Which of 9 crystals that contain tantalum has a mean nearest-neighbour distance of 2.884 Å, within 0.030 Å? Candidates are calculated one at a time with revPBE in the unnamed code. Known mean atomic mass for all candidates:

| candidate | structure | mean atomic mass (u) |
|---|---|---|
| TaIr3 | Cu3Au type | 189 |
| Ta2O5 | Cmmm | 63 |
| TaN | rock salt | 97 |
| TaAu7 | Im-3m | 195 |
| TaAlPb2O6 | Fm-3m | 72 |
| Ba2TaAlO6 | Fm-3m | 58 |
| BaTaAlPbO6 | F-43m | 65 |
| TaCrC2 | P4/mmm | 64 |
| TaNbO5 | P2/m | 51 |

Earlier results for crystals that contain tantalum indicate that those with a higher mean atomic mass mostly have a larger mean nearest-neighbour distance, and the search uses this.

Starting with TaCrC2, the result is 2.176 Å. Since the value is too low, the next candidate is TaIr3, whose mean atomic mass is higher (189 u). Result: 2.782 Å. Too low. A candidate with a higher mean atomic mass is next, TaAu7 (195 u), which gives 2.877 Å. With this crystal the target 2.884 Å is met, and the search ends after three runs.